Among 9 crystals that contain aluminium I want to find one with a band gap of 5.621 eV, within 0.060 eV. The band gap is computed with G0W0@PBE in VASP 6.6.1 for one candidate after another. For the structures I relied on a prior relaxation with PBEsol, a separate method from the one behind these numbers.

What I have to start with is the mean atomic mass of each candidate, listed below.

| candidate | mean atomic mass (u) |
|---|---|
| Al2B2PN3 (Pm) | 18.6 |
| Sc4AlGaN6 (Cm) | 30.0 |
| MgZrAl2O6 (P4/mmm) | 26.5 |
| Al2GaAsP2 (Imm2) | 43.4 |
| Al2InAs2P (I-4m2) | 58.3 |
| BaZrAl2O6 (P4/mmm) | 37.9 |
| YAl2InN4 (P2/m) | 39.2 |
| AlBN2 (Pmn2_1) | 16.5 |
| AlGa2InAs2P2 (Pm) | 61.6 |

For crystals that contain aluminium, I know from earlier results that the band gap mostly falls as the mean atomic mass rises. Where I need a smaller band gap, I pick a candidate whose mean atomic mass is higher.

1. To begin, I calculate Al2InAs2P and obtain a band gap of 1.935 eV.
2. That is too low, so I turn to a crystal with a lower mean atomic mass: Al2B2PN3, at 18.6 u. It gives 2.251 eV.
3. Too low, then. I move to AlBN2, whose mean atomic mass is lower at 16.5 u, and get 5.619 eV.

This is close enough to the target of 5.621 eV, so I stop here with this crystal after three runs.